### A crystal with a chosen volume per atom among crystals of space group Cc that contain sulfur

This entry follows a search among 13 crystals of space group Cc that contain sulfur for a volume per atom of 30.33 Å³, to within 0.50 Å³. Each candidate was calculated in turn with PBE in VASP.

The table below gives the mean atomic mass of each candidate, which is known beforehand.

| candidate | mean atomic mass (u) |
|---|---|
| Li2GeS3 | 30 |
| AgHgAsS3 | 80 |
| Hg4GeS6 | 97 |
| Cu2SnS3 | 57 |
| SiGeSnS6 | 46 |
| Au2PbS3 | 116 |
| Cd3Se2S | 88 |
| Cd3TeSeS | 96 |
| GaCuSeS | 61 |
| AlCuSeS | 50 |
| SrAgAsS3 | 61 |
| Au2SnS3 | 101 |
| InCuSeS | 72 |

Earlier results for crystals of space group Cc that contain sulfur show that those with a higher mean atomic mass mostly have a larger volume per atom. This guides the choice of the next candidate.

The first candidate is InCuSeS, whose volume per atom comes out at 23.58 Å³.

The result lies below the target. We therefore moved to a higher mean atomic mass and tried Au2SnS3 (101 u), which gives 33.04 Å³.

A straight line through the last two results puts the target at a mean atomic mass of about 93 u. Of the crystals left, Cd3TeSeS comes nearest (96 u), and it gives 30.46 Å³.

This crystal is the one we were looking for, so the search stops here.